Which of the 11 crystals that contain bismuth has a volume per atom of 14.6 Å³, to within 0.7 Å³? The volume per atom is calculated for one candidate at a time with optB88-vdW in CP2K. The table below gives the known mean atomic mass of every candidate.

| candidate | mean atomic mass (u) |
|---|---|
| BaAgBi (P6_3/mmc) | 151.4 |
| NbBiTe4 (Imma) | 135.4 |
| GeBiSbTe4 (R3m) | 130.5 |
| AlGa5BiAs5 (P3m1) | 79.9 |
| Bi3SbTeSe3S2 (Cm) | 117.7 |
| ZnBiAsSe (R3m) | 107.1 |
| Sr2TaBiO6 (R-3) | 66.1 |
| GeSnBi2Te5 (R3m) | 138.6 |
| CuBiSCl2 (Cmcm) | 75.1 |
| In4BiSb3 (P-43m) | 129.2 |
| CuBiNF (P3m1) | 76.4 |

The choice of candidate is guided by earlier results for crystals that contain bismuth: in these, the mean atomic mass and volume per atom mostly rise together, so a higher mean atomic mass points to a larger volume per atom.

1. The calculation for GeSnBi2Te5, the first candidate, yields a volume per atom of 35.2 Å³.
2. Since the value is too high, Sr2TaBiO6 is tried next because of its lower mean atomic mass of 66.1 u. Its result is 15.0 Å³.

This crystal meets the target of 14.6 Å³, which concludes the search after two runs.